Calculations with PBEsol, performed in VASP, are used to locate the share of Zn replaced by Mg at which Zn5CdO6 (R3) has a density of 4.14 g/cm³, within 0.10 g/cm³. Calculations are available only at the following settings: 0, 20, 60, 80 and 100 %.

The first run, at 60 %, gives 4.56 g/cm³. The value exceeds the target. Since one point alone gives no direction, a further run follows at 20 %, yielding 5.47 g/cm³. A linear estimate from the two most recent results points to roughly 78 %. The closest setting that can be used is 80 %, and it yields 4.10 g/cm³. The value is acceptably close to 4.14 g/cm³, and no further runs are required.